We want the ionisation energy of ThSO (P4/nmm) to be 5.3 eV, within 0.1 eV. The question is which thickness of a film with (100) faces gives this. Calculations with TPSS in VASP 6.6.1 answer it. Before these calculations, the structures had been relaxed with r2SCAN. The allowed settings are 3.9, 5.9, 7.9 and 9.8 Å. We cannot run a calculation at any other setting.

First, a run at 7.9 Å. This gives 5.0 eV. This is too low. One run does not show which way to go. So a second run is made at 9.8 Å. It gives 4.9 eV. The direction was wrong. A run on the other side, at 5.9 Å, gives 5.3 eV. The target of 5.3 eV is reached within the tolerance. The search ends after three runs.